Using PBEsol in GPAW 26.7.0, we calculate the net spin moment per atom of 16 crystals of space group Pm one by one until one reaches 1.784 μB, within 0.070 μB.

The table below lists the density of states near the Fermi level of each candidate, taken from earlier calculations.

| candidate | DOS within 0.2 eV of the Fermi level (states/eV per atom) |
|---|---|
| Fe3CoNiPt | 0.8 |
| VNi2PtSi4 | 0.5 |
| CrW3CN3 | 0.5 |
| MnFe3NiPt | 1.3 |
| Fe3Co4Pd | 0.9 |
| Fe3Ni5 | 1.0 |
| MnFe4Co3 | 0.9 |
| Fe3Pd5 | 0.8 |
| Co2NiRuGe4 | 0.5 |
| Co3Ag3Sn2 | 1.0 |
| MnFe2NiB4 | 0.5 |
| MnFe2PtB4 | 0.6 |
| Fe3Pt5 | 0.9 |
| CoAg4PdSn2 | 0.6 |
| Co3IrSi3Ge | 0.5 |
| Fe2Ni3Pd3 | 1.0 |

Within crystals of space group Pm, the net spin moment per atom has mostly been larger where the density of states near the Fermi level is higher, according to earlier results. This rule, limited to crystals of space group Pm, steers the choice of candidates.

The search starts with MnFe4Co3, which gives 2.158 μB.

Because this is too high, we try Fe3CoNiPt, which has a lower density of states near the Fermi level (0.8 states/eV per atom), and obtain 1.757 μB.

With this result the search is complete, and this is the crystal that was looked for.